### Screening crystals that contain sulfur for a chosen volume per atom

Our goal is a crystal with a volume per atom of 18.4 Å³, allowing 0.4 Å³ either way. There are 11 crystals that contain sulfur to choose from, and each calculation, done with MACE-MPA-0+D3(BJ) in MACE 0.3.16, covers one of them. To guide the choice, we use the mean atomic mass, which is known for all candidates:

| candidate | structure | mean atomic mass (u) |
|---|---|---|
| Hg7Te5S2 | Cm | 150 |
| MgAg2GeS4 | Ama2 | 55 |
| ZrPtSe2S2 | Pm | 85 |
| Na3S2O | P3 | 25 |
| Mo2SeS3 | P3m1 | 61 |
| CdHgSeS | Pmm2 | 106 |
| Hf4SeS7 | P3m1 | 85 |
| Lu2S3 | R-3c | 89 |
| TiSO5 | Pnma | 23 |
| Hf4Se5S3 | Cm | 100 |
| NbCu3Se2S2 | Cmm2 | 63 |

For crystals that contain sulfur, earlier results show the mean atomic mass and the volume per atom mostly rising together, so a higher mean atomic mass suggests a larger volume per atom. That guides our choice.

1. We start with Hf4Se5S3, which gives 23.0 Å³.
2. Too high a result points to a lower mean atomic mass, and NbCu3Se2S2, at 63 u, is calculated next, yielding 20.9 Å³.
3. Since the result exceeds the target, the next candidate has a lower mean atomic mass. This is MgAg2GeS4 (55 u), which gives 22.0 Å³.
4. The value for MgAg2GeS4 went the wrong way. This shows that the mean atomic mass is only a rough guide. Since the result exceeds the target, the next candidate has a lower mean atomic mass. This is Na3S2O (25 u), which gives 18.5 Å³.

The result is close enough, so the search can stop here with this crystal.